# A screen of crystals of space group R3m for a desired minimum direct gap

Which of 16 crystals of space group R3m reaches a minimum direct gap of 0.56 eV, within 0.10 eV? To answer this, the minimum direct gap is calculated with r2SCAN in VASP 6.6.1, one candidate after another. As a starting point, the table below collects the volume per atom of each candidate, as obtained in earlier calculations.

\begin{tabular}{lr}
\hline
candidate & volume per atom (Å³) \\
\hline
Ga3InN4 & 12.4 \\
BeHgS2 & 19.7 \\
Zn3Cd2SeS4 & 22.5 \\
Sc2ZnO4 & 12.3 \\
Al5Sb3As2 & 26.8 \\
AlGa4P4N & 18.2 \\
Al2GaInN4 & 11.9 \\
MgAlGaO4 & 10.3 \\
Al5AsP3N & 18.8 \\
Cd2TeSe & 32.0 \\
ZnIn4As4S & 26.9 \\
Cd7Te5Se2 & 33.4 \\
ZnCd2Hg2Te5 & 34.0 \\
InAlSb2 & 32.3 \\
LiInTe2 & 33.1 \\
ZnAlPS & 20.0 \\
\hline
\end{tabular}

For crystals of space group R3m, earlier results indicate that a larger volume per atom mostly comes with a smaller minimum direct gap. This relation is used to direct the search. The first crystal calculated is ZnAlPS, which gives 2.62 eV. The result is too high, so a candidate with a larger volume per atom is needed, and ZnCd2Hg2Te5, at 34.0 Å³, gives 0.35 eV. The last two results, joined by a straight line, point to a volume per atom of about 32.7 Å³. The search therefore continues with LiInTe2, whose volume per atom of 33.1 Å³ is the closest among those left, and obtains 0.36 eV. The result lies below the target, so the next candidate should have a smaller volume per atom. This is Cd2TeSe, whose volume per atom is 32.0 Å³, and it yields 0.63 eV. The search therefore ends with this crystal, which matches the target of 0.56 eV after four runs.